The goal is a longitudinal speed of sound of 2.31 km/s, with a tolerance of 0.10 km/s. We go through 10 crystals with the cubic perovskite structure one at a time and calculate the longitudinal speed of sound with PET-OMat-S in UPET 0.3.1. The table below lists the known mean atomic mass for every candidate.

```
candidate	mean atomic mass (u)
RbBiO3	68
CsSrI3	120
CsSnF3	62
CsBiO3	78
FeBiTe3	130
KSnF3	43
KBiO3	59
RbCdBr3	88
CsPbI3	144
SnPbO3	75
```

For crystals with the cubic perovskite structure, earlier results indicate that the mean atomic mass and the longitudinal speed of sound mostly move in opposite directions. The search therefore picks candidates by their mean atomic mass.

First, we calculate RbBiO3 and obtain 4.91 km/s. This is too high, so the next candidate has a higher mean atomic mass: CsPbI3, at 144 u. It gives 2.28 km/s. This crystal matches the target of 2.31 km/s, so no further candidate is needed.